### Matching a set maximum zone-centre phonon frequency without LO shift within crystals of four elements

This entry identifies which of 10 crystals of four elements has a maximum zone-centre phonon frequency without LO shift of 506.2 cm⁻¹, within 20.0 cm⁻¹. It calculates the maximum zone-centre phonon frequency without LO shift for one candidate at a time with PBE in SIESTA.

The table below lists the volume per atom for each candidate, taken from earlier calculations.

```
candidate  structure  volume per atom (Å³)
AlInBiP         Pmm2                29.657
AlGaInSb3       P3m1                32.641
AlTlAsP         P3m1                26.140
AlIn2AsP2      I-4m2                25.605
KNa2AgO2        I4mm                19.195
Sr2NbAlO6     P4/mmm                12.312
La4SeSO4        P2/m                20.626
SrLaInO4        I4mm                15.915
Sc2SnPbO6        R-3                14.820
Ba2TaSbO6        R-3                15.891
```

In earlier results for crystals of four elements, the maximum zone-centre phonon frequency without LO shift is mostly lower when the volume per atom is larger. The candidates are chosen with this in mind.

The search starts with Sc2SnPbO6, whose maximum zone-centre phonon frequency without LO shift comes out at 637.1 cm⁻¹.

Since the value lies above the target, the search picks La4SeSO4, whose volume per atom of 20.626 Å³ is larger. It gives 458.7 cm⁻¹.

By a linear estimate, the target corresponds to a volume per atom of about 19.080 Å³. Of the candidates left, KNa2AgO2 with 19.195 Å³ comes closest and returns 500.9 cm⁻¹.

This crystal is the one the search looks for, so the search stops here.